## Finding the pressure that gives GaB5P2N4 (Amm2) a wanted minimum direct gap

We want to find the pressure at which GaB5P2N4 (Amm2) attains a minimum direct gap of 0.826 eV, to within 0.020 eV. This is done with a series of calculations using PBE+D3(BJ) in Quantum ESPRESSO. For this question we are restricted to runs at 0, 1.5, 3 and 4.5 GPa.

The search opens with a run at 0 GPa, and the result is 0.989 eV. The first run already used a setting at one end of the available range, and its value came out too high. Only settings on one side of it are therefore left to try, so the search moves on to 3 GPa, which gives 0.688 eV. If the last two results are joined by a straight line, the target falls at about 1.6 GPa. The closest setting on offer is 1.5 GPa, which gives 0.820 eV. That is within the tolerance around the target of 0.826 eV, which brings the search to an end.